## Selecting from crystals of space group R3m a crystal of given mean nearest-neighbour distance

The question here is which of 15 crystals of space group R3m has a mean nearest-neighbour distance of 1.99 Å, within 0.03 Å. The mean nearest-neighbour distance is calculated with PBE in CP2K, for one candidate at a time.

For guidance we have the mean atomic mass of each candidate, which is known in advance and given in the following table.

```
candidate    mean atomic mass (u)
ZnSnBi2                       151
AlBiO3                         57
Si3Ge2                         46
Si3C2                          22
Al2Ga3Sb5                      87
SiSn2Pb                       118
Co2NiPtSi8                     50
AlInSbN                        69
ZrSi3Ge3C                      51
In2AsP                         84
Cu3Ag3Sn2                      94
ZrTiC                          50
Zn2SeS                         60
Al2BiP                         73
TiCrCoNiSb2                    77
```

Previous calculations on crystals of space group R3m indicate that the mean nearest-neighbour distance is mostly larger where the mean atomic mass is higher. This relation, limited to crystals of space group R3m, is used to choose the next candidate.

1. The first candidate is Co2NiPtSi8, whose mean nearest-neighbour distance comes out as 2.31 Å.
2. To bring the result down, a crystal with a lower mean atomic mass is chosen, namely Si3C2 at 22 u, and it yields 1.96 Å.

This meets the target 1.99 Å within the tolerance, and the search among the crystals concludes after two runs.